**A screen of crystals with the Heusler structure for a given density**

We search among 15 crystals with the Heusler structure for one with a density of 10.9 g/cm³. A difference of 0.4 g/cm³ is allowed. Each candidate is calculated in turn with SevenNet-l3i5 in SevenNet.

The known values of the mean atomic mass are these:

| candidate | mean atomic mass (u) |
|---|---|
| Zr2TiGe | 75.7 |
| Ta2RuRe | 162.3 |
| Ni2CuSn | 74.9 |
| Ni2RuGe | 72.8 |
| CoRu2Sn | 94.9 |
| AgPd2Sn | 109.9 |
| Ta2IrW | 184.5 |
| VAlFe2 | 47.4 |
| LiMg2Au | 63.1 |
| ScPd2Sn | 94.1 |
| Li2TiAl | 22.2 |
| TiTa2W | 148.4 |
| LiMg2Pt | 62.7 |
| FeCo2Ge | 61.6 |
| Ni2ReSn | 105.6 |

Earlier results for crystals with the Heusler structure show a pattern. Those with a higher mean atomic mass mostly have a higher density. We use this to choose the next candidate. We start with FeCo2Ge. The result is 8.7 g/cm³. This is too low. So we pick a crystal with a higher mean atomic mass: Zr2TiGe, with 75.7 u. It gives 6.4 g/cm³. This goes against our guide. The result for Zr2TiGe is further from the target. Clearly the mean atomic mass does not decide everything. The search goes on. Since the value was too low, AgPd2Sn was calculated next, as its mean atomic mass of 109.9 u was higher. The result was 10.6 g/cm³. This crystal meets the target of 10.9 g/cm³. The search ends after three runs.